The question is which share of N replaced by Se gives YScAlN3 (P3m1) a lattice parameter c of 7.78 Å, to within 0.02 Å. I answered it with PET-OMAD-S calculations in UPET 0.3.1. Runs are only available at 0, 3.7, 8.33 and 16.67 %.

The first run, at 16.67 %, gives 8.19 Å.

The value from the first run, at the edge of the available settings, is too high. That leaves one direction only, and 3.7 % gives 7.78 Å.

This is within the tolerance, and the search is done.